The lattice parameter c of FeNi (P4/mmm) as a function of the pressure

Using VASP with r2SCAN, we search for the pressure at which the lattice parameter c of FeNi (P4/mmm) comes to 3.522 Å within 0.002 Å. The calculations are limited to a fixed set of settings, namely 0, 2, 4 and 8 GPa.

Our first run is at 0 GPa and gives 3.541 Å.

It is well established that pressure usually shortens the lattice parameters. With the current value too high, the sensible next choice is 4 GPa, and it yields 3.522 Å.

With the result inside the tolerance around the target of 3.522 Å, the search is complete.